Screening crystals of space group Pm for a target shear modulus

Target shear modulus 52 GPa, tolerance 2 GPa, among 10 crystals of space group Pm. Calculations one candidate at a time, PET-OMat-S in UPET.

Volume per atom of each candidate, from earlier calculations:

```
candidate      volume per atom (Å³)
Pd4Ir2SiGe2                   15.19
Ga3In3SbAsP4                  25.54
Ni3PdPt4Si8                   14.14
MgZn3Te2SeS                   26.49
ZrNb2PdSi4                    16.14
Y3Sc4AlN8                     12.50
Sc2TaNbRu4Si4                 15.47
Zr2TiPtSi4                    16.29
GaIn5P6                       25.46
AlInB2N4                      10.47
```

Earlier results for crystals of space group Pm show that a larger volume per atom mostly goes with a lower shear modulus. This guides the choice of the next candidate.

First candidate: AlInB2N4, with a shear modulus of 77 GPa. A larger volume per atom should lower the result. Candidate Sc2TaNbRu4Si4 (15.47 Å³) gives 81 GPa. Contrary to the expected trend, Sc2TaNbRu4Si4 ends up further from the target. The volume per atom does not account for everything. A larger volume per atom should lower the result. Candidate GaIn5P6 (25.46 Å³) gives 33 GPa. A smaller volume per atom should raise the result. Candidate Zr2TiPtSi4 (16.29 Å³) gives 52 GPa. This crystal is the one sought. Search complete.